In this example, runs with PBEsol in Quantum ESPRESSO are made at different settings of pressure until the lattice parameter a of SrGeO3 (cubic perovskite) lies within 0.0070 Å of 3.7816 Å. The setting can take only the values 0, 5, 10 and 15 GPa, and each run uses one of these.

The search starts at 0 GPa. The result there is 3.7999 Å. Result so far: too high. Physical basis for the next step: pressure usually shortens the lattice parameters. Next setting: 5 GPa, giving 3.7670 Å. Results for the neighbouring settings 0 GPa and 5 GPa enclose the target of 3.7816 Å, but no available setting lies within the tolerance. The best result is that of 5 GPa: 3.7670 Å. A linear estimate places the target at about 2.8 GPa.